## Sr2MnFeO6 (P4/mmm): biaxial strain in the (100) plane required for a target mean nearest-neighbour distance

For Sr2MnFeO6 (P4/mmm), the biaxial strain in the (100) plane giving a mean nearest-neighbour distance of 2.043 Å within 0.001 Å is sought by calculation (PBEsol, VASP). The calculations can be done at -1.6, -0.8, 0, +0.8 and +1.6 % and at no other settings.

First run at 0 %: 2.053 Å.

With the value too high, -0.8 % is taken next, since stretching a crystal usually moves its atoms apart. Obtained: 2.043 Å. That meets the target 2.043 Å within tolerance. Search stopped after two runs.